# Band gap across crystals that contain hafnium: a search for a target value

Among 8 crystals that contain hafnium, we look for a band gap of 1.258 eV within 0.020 eV, computing each candidate with HSE06@PBE in GPAW. A relaxation with PBE+D3(BJ) precedes these calculations and fixes the structures. For each candidate we already know the mean atomic mass, given below:

```
candidate   structure  mean atomic mass (u)
HfPt2SnS8        C2/m                  78.7
ZrHfBr4Cl4         P2                  73.1
HfSeS          P2_1/m                  96.5
HfSn2Se6         C2/m                  98.9
Zr3HfSe7S        P3m1                  86.4
Hf3Se2S4           Cm                  91.3
Hf5Se4S6           Cm                  93.4
HfSn2S6          C2/m                  67.6
```

Among crystals that contain hafnium, a higher mean atomic mass has mostly gone together with a smaller band gap in earlier results, and the search makes use of this.

For HfSn2S6, the first candidate, we obtain a band gap of 1.371 eV. This is too high, so we take a crystal with a higher mean atomic mass next: ZrHfBr4Cl4, whose mean atomic mass is 73.1 u. It gives 4.356 eV. The result for ZrHfBr4Cl4 moves away from the target, against the rule of thumb. The mean atomic mass is not all that counts. We continue the search. To lower the result, we pick HfSn2Se6, whose mean atomic mass is higher at 98.9 u. The calculation gives 0.682 eV. Drawing a straight line through the last two results, we expect the target at a mean atomic mass of about 94.9 u. The nearest candidate left is Hf5Se4S6 (93.4 u), which yields 1.260 eV. The calculation for Hf5Se4S6 gives 1.260 eV, which lies within the tolerance. The search ends after four runs.